### The thickness of a film with (10-10) faces at which ZnTe (wurtzite) reaches a given band gap

The target is a band gap of 2.477 eV for ZnTe (wurtzite), within 0.030 eV. The setting to vary is the thickness of a film with (10-10) faces. Each run uses HSE06@PBE in GPAW 26.7.0. All structures had been relaxed with PBEsol first. That is a different method from the one used here. Runs are possible only at 3.7, 7.4, 11.1 and 14.8 Å.

Start at 11.1 Å. The result is 2.559 eV. This is above the target. With only one run, the direction is unclear. So we also run at 3.7 Å. The result is 3.060 eV.

Wrong direction. The next run is at 14.8 Å, on the other side. It gives 2.476 eV. This meets the target 2.477 eV. No further runs are needed.